Which of 10 crystals that contain gallium has a refractive index of 1.97, within 0.03? The refractive index is calculated with HLE16 in VASP, one candidate at a time. Before the property calculations, each structure was relaxed with r2SCAN.

The candidates and their minimum direct gaps, as obtained in earlier calculations, are as follows.

\begin{tabular}{lrr}
\hline
candidate & structure & minimum direct gap (eV) \\
\hline
ScAl2Ga3N6 & P-4m2 & 3.2 \\
Al2Ga3InN6 & P-4m2 & 2.2 \\
Mg2GaAuS4 & I-42m & 2.8 \\
GaIn3O6 & R3 & 2.5 \\
GaP & zinc blende & 2.3 \\
Mg2GaAgS4 & I-42m & 3.6 \\
Ga2O3 & R-3c & 3.8 \\
AlGaCu2Te2Se2 & C2 & 1.4 \\
YAl2Ga3N6 & P-4m2 & 2.6 \\
LiGaSeS & I2\_12\_12\_1 & 3.4 \\
\hline
\end{tabular}

Within crystals that contain gallium, earlier results link a larger minimum direct gap to a lower refractive index in most cases. Candidates are chosen with this in mind. The first candidate is Mg2GaAuS4, with a refractive index of 2.09. That is too high, so a crystal with a larger minimum direct gap comes next: ScAl2Ga3N6, with a minimum direct gap of 3.2 eV. It gives 2.23. The result for ScAl2Ga3N6 departs from the expected trend, which shows that the minimum direct gap is only a rough guide. The search proceeds. Since the value is above the target, the next candidate has a larger minimum direct gap: Ga2O3 at 3.8 eV, giving 1.91. A straight line through the last two results puts the target at a minimum direct gap of about 3.7 eV. Of the remaining crystals, Mg2GaAgS4 comes nearest (3.6 eV) and gives 1.97. The search therefore ends: this is the crystal sought.